To find the strain along [100] under uniaxial stress for which the minimum direct gap of K2PO3F (Pnma) is 5.291 eV (within 0.006 eV), I ran a series of r2SCAN calculations in GPAW. Only -1.2, 0, +1.2 and +2.4 % can be used as settings.

A first run at 0 % results in 5.378 eV.

The first result exceeds the target. To find out which way to go, I made a second run at +2.4 % and obtained 5.294 eV.

That is close enough to the target of 5.291 eV, and no further runs were needed.